The 10 candidates are crystals of space group P-6m2, and the aim is a mean nearest-neighbour distance of 2.54 Å within 0.01 Å. Calculations use r2SCAN+rVV10 in VASP, one candidate per run. Each candidate's mean atomic mass is known from the start. The values are as follows.

```
candidate  mean atomic mass (u)
CdPbSe2                  119.39
TiPBr                     52.91
NbSnS4                    56.64
CdGeSe2                   85.75
HgPbSe2                  141.43
CdPbS2                    95.93
NbWMo2Se8                 91.70
TiTeSe                    84.81
CdSnSe2                   97.27
Ge3Pb                    106.27
```

Earlier results for crystals of space group P-6m2 show that those with a higher mean atomic mass mostly have a larger mean nearest-neighbour distance. This was used to guide the choice.

The first candidate is CdPbS2, with a mean nearest-neighbour distance of 2.58 Å. The value lies above the target. A lower mean atomic mass is therefore sought, and TiTeSe, at 84.81 u, gives 2.69 Å. Against the rule of thumb, TiTeSe moved the result away from the target. Clearly the mean atomic mass is not the only factor, and the search goes on. Since the last value exceeds the target, a candidate with a lower mean atomic mass is chosen. TiPBr (52.91 u) gives 2.50 Å. A straight line through the last two results puts the target at a mean atomic mass of about 59.63 u. Of those left, NbSnS4 comes nearest (56.64 u) and gives 2.54 Å. The target of 2.54 Å is met by this crystal. The search is complete after four runs.